This section searches for the thickness of a film with (100) faces that gives SrS3 (Aea2) a mean nearest-neighbour distance of 2.3076 Å, with a tolerance of 0.0007 Å. All runs use MS-B86bl, as implemented in VASP 6.6.1. Calculations are available only at 6.7, 10.1, 13.5 and 16.9 Å.

The first run, at 10.1 Å, gives 2.3188 Å. Being above the target, this result alone does not show which way to move. A run at 16.9 Å gives 2.3211 Å.

Reversing the direction, the next run at 6.7 Å gives 2.3078 Å. The result lies within the tolerance, so the search stops here.